On the band gap of crystals of three elements and the search for a target value

We search 14 crystals of three elements for a band gap of 1.02 eV, allowing a tolerance of 0.10 eV. Each candidate is treated individually with Quantum ESPRESSO at the PBE+D3 level.

Known values of mean atomic mass for the candidates are given below.

| candidate | structure | mean atomic mass (u) |
|---|---|---|
| MgZnO2 | R3m | 30 |
| MgZnO2 | P4/mmm | 30 |
| Cd2TeSe | R3m | 108 |
| ZnCdTe2 | P-4m2 | 108 |
| NaZnP | P4/nmm | 40 |
| BC2N | Pmm2 | 12 |
| MgCuSb | half-Heusler | 70 |
| CaSiO3 | R-3c | 23 |
| Al2SbAs | P-4m2 | 63 |
| GaAlP2 | P3m1 | 40 |
| Zn3CdS4 | P-43m | 55 |
| Zn3CdSe4 | P-43m | 78 |
| Mg3ZnO4 | P4/mmm | 25 |
| MgZnO2 | P3m1 | 30 |

The choice of the next candidate is informed by earlier results for crystals of three elements, in which the band gap tends to be smaller where the mean atomic mass is higher.

For the first candidate, MgCuSb, the calculation yields 0.00 eV. This result is too low, so a crystal with a lower mean atomic mass is chosen next: NaZnP, with a mean atomic mass of 40 u. It gives 0.99 eV. This crystal is therefore the one sought, and the search ends after two runs.